Which of these 14 crystals of space group C222 reaches a volume per atom of 23.56 Å³, within 0.60 Å³? We find out by running r2SCAN in VASP on one candidate after another.

Here are the candidates with their known mean atomic mass:

```
candidate   mean atomic mass (u)
Al6SbAs4P                  51.19
Ti2Si3Ge                   42.10
AlGa5As6                   68.76
AlGa2In2P5                 55.09
ZrSi2O6                    27.04
AuPdBi8                   197.52
HfSi2O6                    36.74
Al8Cu3Ru                   42.30
Ti2SiGe                    49.11
AlGa5Sb6                   92.18
WMo2Sn6                   120.89
TiSi2O6                    22.23
AlIn2Sb3                  103.65
HfVIr2O8                   61.82
```

The choice is guided by earlier results for crystals of space group C222, in which those with a higher mean atomic mass mostly have a larger volume per atom.

First up is AlGa5Sb6, with a volume per atom of 28.97 Å³. That is too high, so next we take a crystal with a lower mean atomic mass: Al6SbAs4P, whose mean atomic mass is 51.19 u. It gives 23.44 Å³. That matches 23.56 Å³ within the tolerance, so this crystal is our answer.